The question here is at which biaxial strain in the (001) plane the density of Ge2CSO (Cc) reaches 3.881 g/cm³, within 0.010 g/cm³. We answer it with MACE-MPA-0 calculations in MACE. The available settings are -1.5, -0.75, 0, +0.75 and +1.5 %, and no others can be run.

At 0 %, the first calculation gives 3.838 g/cm³. The value so far is too low. Since stretching a crystal usually lowers its density, the next setting to try is −0.75 %, and it gives 3.887 g/cm³.

This is close enough to the target of 3.881 g/cm³, which ends the search after two runs. For reference, interpolation between the runs gives about −0.658 % for exactly 3.881 g/cm³.